The task is to find the strain along [100] under uniaxial stress at which ScAl3Ga4N8 (Pm) has a minimum direct gap of 2.659 eV, within 0.010 eV, using PBEsol calculations in VASP 6.6.1. Not every setting is open to calculation. Runs can be carried out at -3, -2, -1 and 0 % only.

At 0 %, the starting point, the result is 2.721 eV.

With the first run at a limit of the range and its value too high, the remaining candidates all lie on one side. Trying -1 % next gives 2.689 eV.

A straight line through the last two runs reaches the target at about -1.9 %. The nearest available setting is -2 %, which gives 2.640 eV.

Here the search comes up empty. Results for the neighbouring settings -2 % and -1 % enclose the target of 2.659 eV, but both miss the tolerance. Closest is -2 %, at 2.640 eV, and a straight line between the two results meets the target near -1.6 %.

The table below lists every run described above, in the order in which it was made.

```
strain (%)  minimum direct gap (eV)
0                             2.721
-1                            2.689
-2                            2.640
```